At what share of Zn replaced by Cd does the entropy at 298 K of ZnSe (zinc blende) come to 39.6 J/(K·mol of atoms), within 0.4 J/(K·mol of atoms)? This is answered by calculations with PET-OMAD-S, carried out in UPET 0.3.1. Calculations exist at 0, 25, 50, 75 and 100 %. Settings in between were not run.

A first run is made at 75 %. It gives 41.3 J/(K·mol of atoms). The value is above the target, and a single run does not show the direction to take. A second run at 100 % gives 43.2 J/(K·mol of atoms). A linear estimate from the last two runs gives about 53 %. The next run is therefore at 50 %, the nearest available setting, and the result is 39.6 J/(K·mol of atoms). The run at 50 % gives 39.6 J/(K·mol of atoms), which meets the target of 39.6 J/(K·mol of atoms). In all, three runs were made.